For K5AuAsP (P6_3mc), the biaxial strain in the (0001) plane is varied until the minimum direct gap is within 0.01 eV of 0.65 eV. All runs use LDA in Quantum ESPRESSO. Calculations are available only at -1.2, 0, +1.2 and +2.4 %.

The first run, at 0 %, gives 0.62 eV. Since the result falls short of the target and one run cannot show the trend, +2.4 % is tried next. Result: 0.55 eV. A linear estimate based on the last two runs gives -1.0 %. The closest available setting is -1.2 %. It yields 0.64 eV. The result matches 0.65 eV within the tolerance. The search ends after three runs.